Matching a target mean nearest-neighbour distance within crystals that contain cobalt

The search covers 13 crystals that contain cobalt. The goal is a mean nearest-neighbour distance of 2.2902 Å within 0.0300 Å, calculated for each candidate in turn with r2SCAN in GPAW 26.7.0.

For each candidate you already know the mean atomic mass, as listed here.

```json
[
  {"candidate": "NbCo2 (cubic Laves)", "mean atomic mass (u)": 70},
  {"candidate": "CoNiPtSi6 (P3m1)", "mean atomic mass (u)": 53},
  {"candidate": "HfCoSi2Ge2 (R3m)", "mean atomic mass (u)": 73},
  {"candidate": "YGa5Co (P4/mmm)", "mean atomic mass (u)": 71},
  {"candidate": "CoTe2 (Pa-3)", "mean atomic mass (u)": 105},
  {"candidate": "Co2CuPtO4 (P2/m)", "mean atomic mass (u)": 55},
  {"candidate": "LaCoPb2 (Cmcm)", "mean atomic mass (u)": 153},
  {"candidate": "Co2PdPtGe4 (Pm)", "mean atomic mass (u)": 89},
  {"candidate": "CoCu2SiS4 (I-42m)", "mean atomic mass (u)": 43},
  {"candidate": "La2Ga8Co (P4/mmm)", "mean atomic mass (u)": 81},
  {"candidate": "NaCoO2 (R-3m)", "mean atomic mass (u)": 28},
  {"candidate": "CoNi2Si6 (I4/mmm)", "mean atomic mass (u)": 38},
  {"candidate": "MgCo6Ge6 (P6/mmm)", "mean atomic mass (u)": 63}
]
```

Earlier results for crystals that contain cobalt show that a higher mean atomic mass mostly goes with a larger mean nearest-neighbour distance. We use this to choose the next candidate.

CoTe2 comes first, with a mean nearest-neighbour distance of 2.5873 Å. The value is too high. Next is YGa5Co, whose mean atomic mass of 71 u is lower, and the result is 2.5947 Å. With YGa5Co, the value moves the wrong way. The mean atomic mass does not tell the whole story, so you keep searching. Since the value exceeds the target, NaCoO2 comes next, with a lower mean atomic mass of 28 u. It gives 2.0321 Å. The result lies below the target. You move to a higher mean atomic mass and pick MgCo6Ge6 (63 u), which yields 2.4205 Å. The last two points suggest, on a straight line, a mean atomic mass of roughly 51 u. Among the remaining crystals CoNiPtSi6 is closest, at 53 u. Its result is 2.3154 Å. That matches the target of 2.2902 Å, and the search ends after five runs.